Calculations with PBE in CP2K 2026.2 were performed for one candidate at a time, to identify which of 12 crystals of space group Cm has a minimum optical phonon frequency of 36.82 cm⁻¹ within 2.00 cm⁻¹. The bulk modulus of each candidate, taken from earlier calculations, is listed below.

```
candidate     bulk modulus (GPa)
CuAgGeS3                   60.41
Ga3In2As2P3                61.87
Ge5Pb3                     40.22
Cs2Sn4Br5Cl5                6.98
Si4Ge5Sn                   65.74
AlIn5P2N4                  94.01
Si5GeSn2                   63.79
CuAgGeTe3                  42.88
SiGe                       73.96
Al3SbAsP                   64.15
SiSnPb                     39.31
SiGe3Pb2                   44.16
```

Within crystals of space group Cm, earlier results link a higher bulk modulus to a higher minimum optical phonon frequency in most cases. The candidates were chosen on this basis.

The search starts with SiGe, which gives 90.74 cm⁻¹.

The result is too high. The next candidate, Cs2Sn4Br5Cl5, has a lower bulk modulus (6.98 GPa) and gives 26.83 cm⁻¹.

To raise the result, a candidate with a higher bulk modulus was selected: SiSnPb, with 39.31 GPa. It gives 34.34 cm⁻¹.

A straight line through the last two points reaches the target at a bulk modulus of about 49.99 GPa. Among the candidates not yet calculated, SiGe3Pb2 (44.16 GPa) is closest and yields 37.60 cm⁻¹.

SiGe3Pb2 yields 37.60 cm⁻¹ and thus reaches the target of 36.82 cm⁻¹ after four runs.